For SrTiO3 (cubic perovskite), the pressure is to be found at which the density equals 5.5 g/cm³ within 0.1 g/cm³. Runs are made with rigid-ion Morse in LAMMPS. No settings other than 0, 5, 10 and 20 GPa are available for runs.

Starting at 5 GPa, the calculation yields 5.2 g/cm³.

The current value being too low, the next setting is taken on the side indicated by the fact that pressure raises the density. At 10 GPa, 5.3 g/cm³ is found.

A straight line through the last two runs reaches the target at about 20.0 GPa. The nearest available setting, 20 GPa, gives 5.5 g/cm³.

Agreement with the target within the tolerance is reached, and the search is closed, three runs having been made.